This search targets a lattice parameter a of 4.374 Å (within 0.008 Å) for TiC (rock salt) by varying the share of Ti replaced by Nb. All runs use PBEsol in VASP 6.6.1. Calculations were feasible at 0, 25, 50, 75 and 100 % and at no other setting.

My first run, at 75 %, gives 4.415 Å. The value so far exceeds the target. To find the right direction, I make a second run at 100 % and find 4.448 Å. A linear estimate from the last two points gives about 44 %. I therefore run at 50 %, the nearest available setting, and get 4.379 Å. The result agrees with 4.374 Å within the tolerance, which concluded the search. In total I made three runs.

For completeness, I list every run in the sequence in which it was carried out.

```
share replaced (%)	a (Å)
75	4.415
100	4.448
50	4.379
```